### What biaxial strain in the (0001) plane brings the mean nearest-neighbour distance of Ca2MgZn3O6 (R3) to a target value

At what biaxial strain in the (0001) plane does Ca2MgZn3O6 (R3) get a mean nearest-neighbour distance of 2.020 Å, within 0.001 Å? Calculations with PBE in GPAW 26.7.0 answer that. As for the grid, it covers -3, -2, -1 and 0 % and nothing in between, since no other settings could be run.

The first run, at 0 %, gives 2.027 Å.

Here the physics helps: stretching a crystal usually moves its atoms apart. With the current value too high, the search moves to -1 %, giving 2.021 Å. With that, the target is met within tolerance and no further runs are needed.